For Si3Sn (P3m1), the share of Sn replaced by C is sought at which the mean nearest-neighbour distance equals 2.28 Å to within 0.02 Å. The runs are done with MACE-MPA-0 in MACE 0.3.16. The available settings are limited to 0, 25, 50, 75 and 100 %.

The first run, at 0 %, gives 2.44 Å. The starting setting lay at the limit of the range, and its value exceeded the target. All remaining candidates lay on one side of it. 50 % was tried next and gave 2.17 Å.

A straight line through the last two runs reaches the target at about 30 %. The nearest available setting, 25 %, gives 2.28 Å. The target is reached at 25 %, with 2.28 Å. In total, three runs were needed.